The question here is at which share of Si replaced by Sn the lattice parameter a of Si3N4 (P6_3/m) reaches 8.8024 Å, within 0.0600 Å. We'll answer it with PBEsol calculations in the unnamed plane-wave code. Keep in mind that the choices are 0, 16.7, 66.7, 83.3 and 100 %. We can't do a run at any other setting.

Our first run is at 83.3 %, and it comes out at 8.5711 Å. That's too low, and from one run we can't tell which way to go, so we try 100 %. It gives 8.8318 Å. That's within the tolerance of the target, so we can stop here. Interpolated between the runs, the setting for exactly 8.8024 Å would be around 98.1 %.